For AgCl (rock salt), we look for the share of Cl replaced by Br at which the lattice parameter a comes to 5.7862 Å, allowing a deviation of 0.0100 Å. Each run uses PBE in VASP 6.6.1. Calculations are available only at the following settings: 0, 25, 50, 75 and 100 %.

Starting at 100 %, the calculation yields 5.8385 Å. Here the first result is too high, and it came from an extreme setting. That leaves settings on one side only. Taking 75 % next, we obtain 5.7854 Å.

Here the result meets the target within the tolerance, and the search is complete after two runs. For exactly 5.7862 Å, interpolation between the runs gives about 75.4 %.